# Which share of As replaced by P gives GaAlAs2 (Cm) the lattice parameter b we want?

Using SevenNet-l3i5 in SevenNet 0.13.0, I look for the share of As replaced by P at which the lattice parameter b of GaAlAs2 (Cm) equals 4.072 Å, within 0.009 Å. Keep in mind that the calculations cover just 0, 16.7, 66.7, 83.3 and 100 %. Values in between were not computed.

I begin with 66.7 %, which yields 3.942 Å. Too low, but from one point I do not know which way to move. A second run at 16.7 % gives 4.034 Å. I keep going the same way, to 0 %, since the last step was right but too short. It yields 4.070 Å. That is within the tolerance, which ends the search.